Using LDA in the unnamed plane-wave code, we search for the pressure at which the lattice parameter a of YIr2Si2 (I4/mmm) equals 3.98 Å within 0.01 Å. In this exercise, calculations are limited to 0, 3, 6 and 9 GPa.

At 9 GPa, the first calculation gives 3.96 Å. We move to 6 GPa, since the value so far is too low and pressure usually shortens the lattice parameters. This run gives 3.98 Å. This is within the tolerance, so the search ends here.